PbTiO3 (P4mm): choice of biaxial strain in the (100) plane for a target volume per atom

The target is a volume per atom of 12.63 Å³ for PbTiO3 (P4mm), with a tolerance of 0.03 Å³. The setting varied is biaxial strain in the (100) plane. Each run is an LDA calculation in VASP 6.6.1. Runs are available only at 0, +1.2, +2.4 and +3.6 %.

At 0 %, the first result is 12.05 Å³. A value that is too low calls for a change of setting. It is known that stretching a crystal usually gives it more volume. This points to +1.2 %. With +1.2 %, the value is 12.23 Å³. The last two points, joined by a straight line, meet the target at about +3.9 %. The closest setting on offer is +3.6 %. There the value is 12.61 Å³. The result meets the target within the tolerance. No further runs are needed.